We screened 12 crystals of space group Cm for a band gap of 3.68 eV, within 0.20 eV, by calculating one candidate at a time with HSEsol in VASP 6.6.1. Structural relaxation had been performed beforehand with PBEsol.

The previously known mean atomic mass of the candidates is tabulated below.

<table>
<tr><th>candidate</th><th>mean atomic mass (u)</th></tr>
<tr><td>Sc2SiGeO7</td><td>28</td></tr>
<tr><td>ZrWMoO8</td><td>45</td></tr>
<tr><td>Y2ScGaN4</td><td>44</td></tr>
<tr><td>Mg3ZnTe4</td><td>81</td></tr>
<tr><td>Sn2Sb2Se5</td><td>97</td></tr>
<tr><td>ScAl2In3N6</td><td>44</td></tr>
<tr><td>Ge4Se3S5</td><td>57</td></tr>
<tr><td>La2SiGeO7</td><td>45</td></tr>
<tr><td>Lu2HfSiO7</td><td>61</td></tr>
<tr><td>AlIn5As6</td><td>88</td></tr>
<tr><td>Y2SiGeO7</td><td>36</td></tr>
<tr><td>Al3Ga2In3P3N5</td><td>45</td></tr>
</table>

For crystals of space group Cm, earlier results indicated that the band gap was mostly smaller when the mean atomic mass was higher. The choice of candidates followed this trend.

First, 0.71 eV was obtained for AlIn5As6. Since the value fell short of the target, the next candidate was chosen with a lower mean atomic mass. The calculation for Lu2HfSiO7 (61 u) yielded 6.02 eV. The last two results, joined by a straight line, pointed to a mean atomic mass of about 73 u. Among those left, Mg3ZnTe4 was closest at 81 u, and it gave 2.50 eV. The interval from 61 u to 81 u in mean atomic mass was indicated by the results and the search rule as the location of the wanted crystal. No untried candidate lay within it, so the search was closed. The closest computed value was that of Mg3ZnTe4, 2.50 eV.